Calculations with PBE in VASP, one candidate at a time, look for a formation energy of -0.60 eV/atom within 0.10 eV/atom among 12 crystals that contain titanium. Below are the mean nearest-neighbour distances of all candidates, as calculated earlier.

| candidate | mean nearest-neighbour distance (Å) |
|---|---|
| LuSc2TiO6 (R32) | 2.01 |
| TiTaO4 (Cmmm) | 2.02 |
| TiTa (Cmmm) | 2.84 |
| HfTi2N3 (C2/c) | 2.15 |
| TiO2 (Pbca) | 1.89 |
| PbTiO3 (R3m) | 2.00 |
| YScTi2O6 (P3m1) | 2.15 |
| TiAl2Co (Heusler) | 2.62 |
| ZrTiGe2Se8 (Immm) | 2.55 |
| Ti2Cu3RuW2 (I4mm) | 2.59 |
| Hf5Ti3C4 (P3m1) | 2.35 |
| ZrTiNbN3 (Imm2) | 2.18 |

Among crystals that contain titanium, those with a larger mean nearest-neighbour distance have mostly had a higher formation energy in earlier results, which guides the search.

1. Candidate 1 is TiTa, with a formation energy of 0.06 eV/atom.
2. The value is above the target, so the next candidate has a smaller mean nearest-neighbour distance. This is TiAl2Co (2.62 Å), which gives -0.30 eV/atom.
3. The last two results, joined linearly, point to a mean nearest-neighbour distance of about 2.44 Å. Of those left, Hf5Ti3C4 is closest (2.35 Å). Result -0.63 eV/atom.

This crystal is the one looked for, and the search ends here.